The aim is to find the pressure at which Ti7NiSi8 (Cm) has a volume per atom of 13.81 Å³ (tolerance 0.06 Å³). Calculations were run with PET-OMat-S in UPET 0.3.1. The available settings are limited to 0, 4, 8, 12 and 16 GPa.

Run 1 is at 0 GPa and gives 14.71 Å³. The current value is too high, and pressure lowers the volume per atom. The search therefore continued with 4 GPa, which produced 14.30 Å³.

A straight line through the last two runs reaches the target at about 8.8 GPa. The nearest available setting is 8 GPa, which gives 13.95 Å³. The direction was correct but the step too short. A run at 12 GPa returns 13.65 Å³. Between the neighbouring settings 8 GPa and 12 GPa the result passes through 13.81 Å³, but no available setting lands within the tolerance. The best is 8 GPa, which gave 13.95 Å³. By linear interpolation the target would be reached at about 9.9 GPa.

For reference, the runs are summarised below in the order in which they were performed.

<table>
<tr><th>pressure (GPa)</th><th>volume per atom (Å³)</th></tr>
<tr><td>0</td><td>14.71</td></tr>
<tr><td>4</td><td>14.30</td></tr>
<tr><td>8</td><td>13.95</td></tr>
<tr><td>12</td><td>13.65</td></tr>
</table>